At which shear strain between [001] and [110] does the minimum direct gap of Li4Br3Cl (Pm-3m) reach 6.09 eV, within 0.01 eV? Calculations with r2SCAN in GPAW are used to answer this question. Calculations are available only at the following settings: 0, +1.12, +2.25 and +3.38 %.

The first run, at 0 %, gives 6.13 eV.

Since the first run already used an extreme setting and its result came out too high, there was no choice about the direction of the next step. That step was +2.25 %, with a result of 6.05 eV.

A straight line through the previous two results meets the target at approximately +1.1 %. Running at the nearest available setting, +1.12 %, gives 6.09 eV.

The result falls within the tolerance, which concludes the search.